Locating a target elastic constant C11 within a set of crystals of space group P-3m1 that contain sulfur

The aim was to identify, among 11 crystals of space group P-3m1 that contain sulfur, a crystal whose elastic constant C11 is 114.34 GPa to within 2.00 GPa, with each candidate calculated in turn by LDA in CP2K. From earlier calculations, the formation energy is available for all candidates. These values are listed below.

```
candidate  formation energy (eV/atom)
In2Se2S                         −0.53
SnSeS                           −0.40
In2SeS                          −0.56
Sn6SeS5                         −0.47
ZrSeS                           −1.58
ZrTiSe2S2                       −1.47
SnPb2Te2S                       −0.39
Pb6SeS5                         −0.60
ZnPb2Te2S                       −0.36
Al2SeS                          −0.84
CdPb2Te2S                       −0.40
```

In earlier results for crystals of space group P-3m1 that contain sulfur, crystals with a higher formation energy mostly had a lower elastic constant C11, which guides the selection here. The first candidate is ZnPb2Te2S, with a calculated elastic constant C11 of 85.07 GPa. Being too low, this led us to a candidate with a lower formation energy, namely Al2SeS (−0.84 eV/atom), for which the calculation gives 108.09 GPa. Since the result falls short of the target, we moved to a lower formation energy and calculated ZrTiSe2S2 (−1.47 eV/atom), obtaining 135.58 GPa. The search therefore concludes without finding a suitable crystal. According to the guiding rule and the values obtained so far, the formation energy of the wanted crystal should lie between −1.47 eV/atom and −0.84 eV/atom, but every untried candidate lies outside this window. The nearest value, 108.09 GPa, was found for Al2SeS.